Finding the biaxial strain in the (110) plane that gives V (bcc) a chosen volume per atom

The question now is at which biaxial strain in the (110) plane the volume per atom of V (bcc) reaches 13.57 Å³, to within 0.01 Å³. I answer it with PET-MAD-S 1.6 calculations in UPET. Keep in mind that the only settings I am able to compute are 0, +0.5, +1 and +1.5 %.

Starting at 0 %, I find 13.47 Å³.

The current result is too low. I use the fact that stretching a crystal usually gives it more volume, so +0.5 % is the natural next step. It gives 13.51 Å³.

That moved in the right direction, though not far enough. The next run is at +1 %, further on, and gives 13.54 Å³.

Drawing a straight line through the last two results, I expect the target near +1.50 %. I take the closest available setting, +1.5 %, and get 13.57 Å³.

This is close enough to the target of 13.57 Å³, and the search ends after four runs.